We have 12 crystals that contain hafnium and want one whose volume per atom is 15.130 Å³, give or take 0.500 Å³. We calculate the volume per atom for one candidate after another with RPBE in VASP. Here is the mean atomic mass for all the candidates, known before we begin:

```
candidate           mean atomic mass (u)
BaSrHf2O6 (Fm-3m)                     68
HfTi2W3N6 (P3m1)                      76
HfTa3 (P-6m2)                        180
ZrHfPb2O6 (R3m)                       78
ZrHfTiGeO8 (I-4)                      43
Hf3Ti3Al2Au (Amm2)                   103
HfWO4 (P4/mmm)                        71
HfNbC2 (P4/mmm)                       74
HfMoN2 (P-6m2)                        76
Hf3NbN4 (Pm-3m)                       86
ZrHf (Cmmm)                          135
HfWSe8 (P422)                         99
```

Among crystals that contain hafnium, a higher mean atomic mass mostly goes with a larger volume per atom, judging by earlier results. That guides our choice here. First up is HfTa3. It comes out at 19.845 Å³. That is too high, so we pick a crystal with a lower mean atomic mass: ZrHf, at 135 u, which gives 23.205 Å³. The result for ZrHf moves away from the target, against the rule of thumb, so mean atomic mass is not all that matters. We keep searching. Since we're above the target, we try ZrHfPb2O6, with its lower mean atomic mass of 78 u. It gives 15.234 Å³. That matches what we want, so this crystal is our answer.